Target minimum direct gap for ZrSeS (single layer): search over biaxial strain in its plane

Task: find the biaxial strain in its plane at which the minimum direct gap of ZrSeS (single layer) reaches 1.253 eV, within 0.005 eV. Each run calculates the minimum direct gap with PBEsol in GPAW. Runs are possible only at -1.5, 0, +1.5 and +3 %.

A first run at 0 % yields 1.184 eV. To find the direction from a result that is too low, a second run is made at +1.5 %, giving 1.220 eV. A straight line through the last two runs reaches the target at about +2.9 %. The nearest available setting, +3 %, gives 1.250 eV. This is within the tolerance, so the search ends.

The complete list of runs, in chronological order, is as follows.

```
strain (%)  minimum direct gap (eV)
0                             1.184
1.5                           1.220
3                             1.250
```